At which pressure does the density of WTeS (R3m) come to 9.01 g/cm³, within 0.02 g/cm³? We answer this with PET-MAD-S 1.6+D3(BJ) calculations in UPET 0.3.1. The search is limited to the settings 0, 0.5, 1 and 2 GPa.

The first run is at 0.5 GPa. It gives 9.09 g/cm³. The value so far is too high. We know that pressure raises the density. The next setting is therefore 0 GPa. It gives 9.00 g/cm³.

The result is close enough to 9.01 g/cm³. No further run is needed. Interpolated between runs, the exact target of 9.01 g/cm³ lies near 0.056 GPa.